The goal is the pressure at which NbSbO4 (Cmmm) has a volume per atom of 13.3 Å³, to within 0.1 Å³. Each run uses r2SCAN in the unnamed plane-wave code. Runs are possible only at 0, 4, 8 and 12 GPa.

At 8 GPa, the result is 12.8 Å³. So far the result is too low. We know that pressure lowers the volume per atom. That points to 4 GPa, which gives 13.1 Å³. Assuming a straight line through the last two runs, the target falls at about 1.3 GPa. The nearest setting, 0 GPa, gives 13.4 Å³. This meets the target, 13.3 Å³, within the tolerance. The search took three runs.